Using the unnamed code with HSE06, I determine at which shear strain between [0001] and [11-20] the mean nearest-neighbour distance of V2Ir3Ru3 (R-3m) is 2.63 Å, to within 0.01 Å. My calculations are restricted to the settings 0, +1.8, +3.6 and +5.4 %, so I cannot evaluate any value in between.

I start at 0 %. The result is 2.66 Å. +3.6 % is my second choice: the first run sat at one end of the available settings and returned a value that was too high, so the remaining options all lie on one side. The run with +3.6 % gives 2.63 Å. The result lies within the tolerance. I end the search after two runs.